We search 11 crystals that contain chlorine for a maximum zone-centre phonon frequency without LO shift of 522.0 cm⁻¹, within 30.0 cm⁻¹, calculating one candidate at a time with PET-MAD-S 1.6+D3(BJ) in UPET.

For reference, the table lists the volume per atom of each candidate, taken from earlier calculations.

| candidate | volume per atom (Å³) |
|---|---|
| Ca2H2BrCl (P4mm) | 17.862 |
| LaTeCl (P6_3mc) | 33.349 |
| CuCl (P4/nmm) | 18.597 |
| SrPbCl4 (P4/nmm) | 27.215 |
| Cs2Ca2BrCl5 (Cmmm) | 31.913 |
| Na2CdCl2F2 (P4/mmm) | 23.273 |
| TiCdCl6 (C2) | 25.030 |
| CdHgPCl (R3m) | 27.333 |
| VInN2Cl2 (Cm) | 18.951 |
| HfTiCl8 (P2) | 25.966 |
| Ba3CaCl8 (Pm-3m) | 30.372 |

Since earlier results for crystals that contain chlorine show that a larger volume per atom mostly comes with a lower maximum zone-centre phonon frequency without LO shift, we choose the next candidate with this in mind. We start with CdHgPCl and obtain a maximum zone-centre phonon frequency without LO shift of 291.2 cm⁻¹. Since the result is below the target, we turn to a crystal with a smaller volume per atom, namely Na2CdCl2F2 (23.273 Å³). It gives 527.7 cm⁻¹. This is the crystal we were looking for, so the search ends here after two runs.